### Finding the share of Sn replaced by Si that gives MgSnN2 (R3m) a wanted lattice parameter c

For MgSnN2 (R3m), the lattice parameter c is to be brought to 15.8525 Å, within 0.0500 Å, by choosing the share of Sn replaced by Si. Calculations with PET-OMAD-S in UPET at different settings settle the question. Here the available settings are 0, 25, 50, 75 and 100 %, and results exist for no others.

The first run, at 50 %, gives 16.3586 Å. The value is above the target, but one run alone does not show the direction, so we try 75 % next and obtain 16.1539 Å. The value moved the right way but not far enough. A run further on, at 100 %, gives 15.8862 Å. The result agrees with 15.8525 Å to within the tolerance, and no further runs are needed.